Films that contain scandium: screening by band gap

The band gap of 16 films that contain scandium is calculated one by one with PBE in Quantum ESPRESSO until one comes to 3.6 eV within 0.2 eV. Known mean nearest-neighbour distance of the candidates, from earlier calculations:

| candidate | crystal structure | film | mean nearest-neighbour distance (Å) |
|---|---|---|---|
| Sc5AlN6(100) | C2/m | 13.4 Å | 2.161 |
| ScInN2(11-20) | R-3m | 4.9 Å | 2.204 |
| Sc2TiSiO7(010) | Cm | 13.1 Å | 1.786 |
| YScO3(100) | Pnma | 5.7 Å | 2.041 |
| Sc2Pt(001) | Pnma | 4.1 Å | 2.550 |
| ScGaO3(100) | C2/m | 12.7 Å | 1.904 |
| Sc2AlN3(10-10) | P-3m1 | 10.8 Å | 2.035 |
| LaSc2(0001) | – | 9 Å, Sc at the surface | 3.437 |
| ScHf3(0001) | P6_3/mmc | 5.0 Å | 2.922 |
| ScCu(110) | CsCl type | 9.2 Å | 2.681 |
| ScAlO3(11-20) | R3c | 10.2 Å | 1.900 |
| ScAlGaN3(11-20) | P3m1 | 4.6 Å | 1.983 |
| YSc2InN4(100) | I-4m2 | 7.0 Å | 2.236 |
| ScTiCN(11-20) | R3m | 7.8 Å | 2.086 |
| LuScO3(001) | C2/m | 11.7 Å | 2.099 |
| Sc4AlInN6(010) | Cmmm | 13.4 Å | 2.146 |

Among films that contain scandium, a larger mean nearest-neighbour distance has mostly gone with a smaller band gap in earlier results. The choice of the next candidate relies on this, within films that contain scandium only.

Starting with Sc2Pt(001), the calculated band gap is 0.0 eV.

The next candidate, Sc2TiSiO7(010), has a smaller mean nearest-neighbour distance of 1.786 Å and gives 3.7 eV.

The search stops here, since this crystal meets the target. Total: two runs.